Which of 12 crystals that contain scandium has a formation energy of -0.6692 eV/atom, to within 0.1000 eV/atom? I answer it with PBE in GPAW, one candidate after another. Earlier calculations give the volume per atom for each candidate, listed below.

\begin{tabular}{lr}
\hline
candidate & volume per atom (Å³) \\
\hline
ScInSi2O7 (C2) & 12.16 \\
ScPb2SbO6 (Imm2) & 13.93 \\
La2ScAl3O9 (Cmmm) & 10.69 \\
NaScPd2 (P4/mmm) & 19.26 \\
Lu2ScGa9 (P-3m1) & 18.39 \\
ScAl2BSb4 (P3m1) & 28.24 \\
ScPO4 (I4\_1/amd) & 10.83 \\
YSc (R-3m) & 28.31 \\
ScGaO3 (R3m) & 11.92 \\
ScInSn (half-Heusler) & 27.67 \\
ScCrB4 (Pmmm) & 8.71 \\
ScMn2CuS4 (P4/mmm) & 16.18 \\
\hline
\end{tabular}

Among crystals that contain scandium, a larger volume per atom mostly goes with a higher formation energy, according to earlier results. That guides which candidate I try.

First comes ScPO4. Its formation energy is -2.8412 eV/atom. That is too low, so I take a crystal with a larger volume per atom next: ScInSn, whose volume per atom is 27.67 Å³. It gives 0.0286 eV/atom. Too high, so I move to a smaller volume per atom. NaScPd2 has 19.26 Å³ and comes out at -0.5698 eV/atom. This meets the target -0.6692 eV/atom within the tolerance, and the search ends with this crystal.